The task: find the pressure at which the mean nearest-neighbour distance of CdTe (zinc blende) comes to 2.868 Å, within 0.004 Å. The runs use SevenNet-l3i5 in SevenNet 0.13.0. Each run must use one of the listed settings. These are 0, 1, 2 and 4 GPa.

At 2 GPa, the first run gives 2.822 Å.

Our value is too low. Because pressure usually brings the atoms closer together, the search moves toward 1 GPa. That run gives 2.844 Å.

The linear estimate from the last two runs is -0.1 GPa. Nearest to that is 0 GPa, which gives 2.869 Å.

The result matches 2.868 Å within the tolerance. We stop here.